At which strain along [110] under uniaxial stress does the uniaxial stress of Cu3Ag3N2 (P-4m2) come to -0.7 GPa? The answer is found by calculations with PBE in VASP 6.6.1. A deviation of up to 0.1 GPa is accepted. Runs are possible only at the following settings: -1.5, -0.75, +0.75 and +1.5 %.

A first calculation is made at +0.75 %. It returns 0.3 GPa. The value so far is too high. Since more stretching needs more tensile stress, the next setting is taken from the side this points to. That setting is -0.75 %. It gives -0.3 GPa. A linear estimate from the last two runs puts the target near -1.75 %. The closest setting that can be used is -1.5 %. It gives -0.7 GPa. The result is close enough to the target. The search finishes after three runs.

The table below lists all runs described above, in the order in which they were made.

```
strain (%)  uniaxial stress (GPa)
0.75                          0.3
-0.75                        -0.3
-1.5                         -0.7
```